Among 14 crystals that contain aluminium, a crystal is sought whose minimum direct gap is 0.751 eV ± 0.100 eV. Candidates are calculated one by one with PBE in Quantum ESPRESSO.

The volume per atom of each candidate is known from earlier calculations and is listed below.

```
candidate	structure	volume per atom (Å³)
SrHfAl2O6	Imm2	10.6
Al2Ga6P7N	Pm	19.5
AlGa3In2N6	Pm	13.0
Al3InP4	Amm2	22.1
AlB6Sb7	R3	19.8
Al2InN3	Immm	10.1
Sc2AlN3	I-4m2	13.2
Sc3AlO6	R3	11.0
Al3Ga4P7	R3m	20.9
TaNbAl2O8	Cm	12.3
AlGaTlP3	Imm2	23.1
HfAl2SnO6	P4/mmm	10.3
Al3SbAs2	I-4m2	25.6
ScAl2InN4	R3m	10.4
```

The choice is guided by earlier results for crystals that contain aluminium, in which a larger volume per atom was mostly accompanied by a smaller minimum direct gap.

Starting with ScAl2InN4, the calculated minimum direct gap is 2.455 eV. The value is above the target, which calls for a larger volume per atom. Al2Ga6P7N, at 19.5 Å³, gives 0.754 eV. This crystal is the one sought, and the search ends after two runs.